Target for this search: a strain normal to the plane of 0.65 % for BiSCl (Pnma), within 0.20 %, set by choosing the biaxial strain in the (001) plane. The runs are done with PBE+D3(BJ) in VASP. Runs are possible only at the following settings: -1, -0.5, +0.5 and +1 %.

At +1 %, the first result is -1.45 %.

So far the result is too low. It is known that a crystal that is stretched in a plane usually gets thinner across it. Following this, the search moves to -0.5 % and obtains 0.75 %.

The search is complete after two runs, since the value meets the tolerance.